Calculations with LDA in VASP 6.6.1 are used to track down the biaxial strain in the (001) plane at which the band gap of SnPbO3 (I4/mcm) comes to 1.488 eV, allowing a margin of 0.010 eV. The crystal structures used here had previously been brought to equilibrium with HSE06. Runs are available at -1.5, -0.75, 0, +0.75 and +1.5 % and at no other settings.

The first run, at 0 %, gives 1.658 eV.
That is too high, but a single run does not reveal which way to go, so a second run follows at -0.75 %. It gives 1.707 eV.
That moved away from the target, so the search turns around and tries +0.75 % on the other side, obtaining 1.591 eV.
A linear estimate from the last two runs points to roughly +2.08 %, so the next run uses the nearest available setting, +1.5 %, and yields 1.485 eV.
This is within the tolerance of the target value, so no further runs are needed.